Sought here is the biaxial strain in the (001) plane at which ZrO2 (P4_2/nmc) attains a maximum zone-centre phonon frequency without LO shift of 663.85 cm⁻¹, within 3.00 cm⁻¹, as calculated with PBE in VASP 6.6.1. Only the following settings are available for the runs: -2, -1, 0, +1 and +2 %.

The search begins at 0 %, which gives 621.16 cm⁻¹. Too low so far. A single run cannot show the direction, so the next run is at +1 %, which gives 608.48 cm⁻¹. At -1 %, on the opposite side, the result is 642.27 cm⁻¹. Drawing a straight line through the last two results puts the target near -2.3 %, so the next run is at -2 %. It gives 662.95 cm⁻¹. The target is reached at -2 %, with 662.95 cm⁻¹.